Tuning the density of Bi2Te3 (R-3m) by varying the biaxial strain in the (0001) plane

Goal: the biaxial strain in the (0001) plane at which Bi2Te3 (R-3m) has a density of 7.973 g/cm³, within 0.010 g/cm³. Calculations with LDA in CP2K. Runs are possible only at -1.5, -0.75, 0, +0.75 and +1.5 %.

Run 1, at −0.75 %, gives 8.080 g/cm³. Because stretching a crystal usually lowers its density and the current value is too high, 0 % is tried next. It gives 8.024 g/cm³. The last two points, joined by a straight line, give about +0.68 %. Closest available is +0.75 %, giving 7.971 g/cm³. That meets the target of 7.973 g/cm³ within tolerance after three runs. Search complete.